Here the search is over 13 crystals of three elements for a minimum direct gap of 3.56 eV, allowing 0.10 eV. The calculations are done one at a time with LDA in GPAW. For the structures themselves, a relaxation with PBEsol was done first, and these calculations start from it.

The table below lists the mean atomic mass of each candidate, which is known in advance.

```
candidate	structure	mean atomic mass (u)
WMoS6	P2_1	59.0
ZnSiO3	R32	28.3
Al5GaN6	P3m1	24.1
Sc2GaN3	P-3m1	33.6
ZrTiO4	P-4m2	33.8
NaReO4	I4_1/amd	45.5
AlGa2N3	Cmc2_1	34.7
NbAgS3	R3c	59.4
MgSc2S4	spinel	34.6
ScAl3N4	Cm	22.7
In8AsP7	Fmm2	75.6
CaSnO3	cubic perovskite	41.4
BeSiN2	Pna2_1	16.3
```

Among crystals of three elements, the earlier results show a trend: a higher mean atomic mass mostly comes with a smaller minimum direct gap. This tells us where to look.

I started with Sc2GaN3, whose minimum direct gap comes out as 1.93 eV. This is too low. Going to a lower mean atomic mass leads to BeSiN2, at 16.3 u, which gives 5.12 eV. From a straight line through the two most recent results, the target should sit at a mean atomic mass of about 24.8 u. The best match left is Al5GaN6 at 24.1 u, giving 3.61 eV. So this is the one, and the search ends after three runs.